Question: at which pressure does the lattice parameter c of Zr2Pb3O7 (I4/mmm) reach 20.89 Å, within 0.02 Å? Answered by calculations with r2SCAN in VASP. Settings that can be run are limited to 0, 3, 6 and 12 GPa.

Run 1, at 6 GPa, gives 20.81 Å.

So far the value is too low. The next run uses 3 GPa, chosen because pressure usually shortens the lattice parameters. It gives 20.93 Å.

Between 3 GPa and 6 GPa there is no further setting, and the target 20.89 Å lies between their results without either being within tolerance. Nearest result: 20.93 Å, from 3 GPa. Estimated crossing by straight line: about 4.0 GPa.